We are looking for a crystal with a work function of 4.292 eV, within 0.040 eV, among 10 films with (111) faces. The work function of each candidate is calculated with PBEsol in VASP 6.6.1, one by one.

The table below collects the mean nearest-neighbour distance of each candidate, taken from earlier calculations.

| candidate | crystal structure | film | mean nearest-neighbour distance (Å) |
|---|---|---|---|
| Pd(111) | – | 11 Å, Pd at the surface | 2.732 |
| CuPt2(111) | – | 14 Å, Cu at the surface | 2.647 |
| Fe3Ni(111) | Cu3Au type | 4.0 Å | 2.455 |
| ScIn3(111) | Cu3Au type | 5.1 Å | 2.998 |
| TaIn3(111) | – | 9 Å, Ta at the surface | 2.867 |
| LiCd(111) | – | 8 Å, Cd at the surface | 2.796 |
| Mg3Cd(111) | Cu3Au type | 7.6 Å | 3.103 |
| MgZr6Ti(111) | – | 10 Å, Ti at the surface | 2.954 |
| Al2Pt(111) | antifluorite | 13.6 Å | 2.520 |
| ZnAg3(111) | – | 9 Å, Ag at the surface | 2.805 |

Previous results give us a rule of thumb for films with (111) faces. When their mean nearest-neighbour distance is larger, their work function is mostly smaller, and this guides the choice. The first candidate is Pd(111), with a work function of 5.343 eV. The result is above the target, so we turn to a crystal with a larger mean nearest-neighbour distance, namely Mg3Cd(111) (3.103 Å), which gives 3.920 eV. A straight line through the last two results puts the target at a mean nearest-neighbour distance of about 3.006 Å. Of the crystals left, ScIn3(111) comes closest, at 2.998 Å, and it gives 3.843 eV. So ScIn3(111) went the wrong way. The rule of thumb does not always hold, and the mean nearest-neighbour distance is only part of the picture. Since the value falls short, we look for a smaller mean nearest-neighbour distance and choose ZnAg3(111), with 2.805 Å. Its result is 4.711 eV. The last two results, joined by a straight line, reach the target at a mean nearest-neighbour distance of about 2.898 Å. Among the remaining crystals, TaIn3(111) is nearest with 2.867 Å, giving 4.300 eV. This crystal fits the target of 4.292 eV, and the search ends here.